Calculations with revPBE+SOC in GPAW 26.7.0 are used to find the biaxial strain in the (0001) plane at which the band gap of GaAlAs2 (P3m1) comes to 0.69 eV, within 0.03 eV. The calculations start from structures that had been relaxed beforehand with r2SCAN. For this question the available settings are 0, +1.2, +2.4 and +3.6 %. No other values can be computed.

The first run, at +1.2 %, gives 0.84 eV. The value is too high, but one run alone does not show the direction. A run at +2.4 % follows and gives 0.67 eV. This is close enough to the target to fall within the tolerance, and the search finishes with two runs.